Which of 13 crystals that contain germanium has an effective electron mass of 0.20 mₑ, within 0.04 mₑ? To find out, we calculate the effective electron mass of one candidate after another with PBEsol in GPAW 26.7.0. The geometries were taken from an earlier relaxation with PBE. The table below gives the band gap of the candidates, as obtained in earlier calculations.

| candidate | structure | band gap (eV) |
|---|---|---|
| Si7Ge | I-42m | 0.40 |
| SiGeSn2O8 | Cmmm | 1.04 |
| Hf2SiGeO8 | I-4 | 4.28 |
| TiSi2GeN4O2 | P1 | 2.55 |
| In2SiGeO7 | Cm | 2.04 |
| HfSi2GeO8 | Pmmm | 1.53 |
| Si3GeO8 | C2 | 4.64 |
| GeSiC2 | P6_3mc | 1.77 |
| Ge3SnO8 | Cmmm | 0.55 |
| Mg4SiGeO8 | P3m1 | 3.75 |
| Zr3GeO8 | Amm2 | 2.47 |
| CsGeI3 | P4/mbm | 0.59 |
| Si2GeSnO8 | P2/m | 2.08 |

For crystals that contain germanium, previous results indicate that the effective electron mass is mostly larger where the band gap is larger. This trend is used to choose candidates.

1. Starting with Si2GeSnO8, we obtain an effective electron mass of 0.28 mₑ.
2. This is too high, so a crystal with a smaller band gap is next: GeSiC2, whose band gap is 1.77 eV. It gives 0.38 mₑ.
3. For GeSiC2 the value moved the wrong way, which shows that the band gap is not the only factor. The search continues from here. Since the value is too high, the next candidate is SiGeSn2O8, with a smaller band gap of 1.04 eV. Its result is 0.20 mₑ.

It matches the target of 0.20 mₑ within the tolerance, and the search stops after three runs.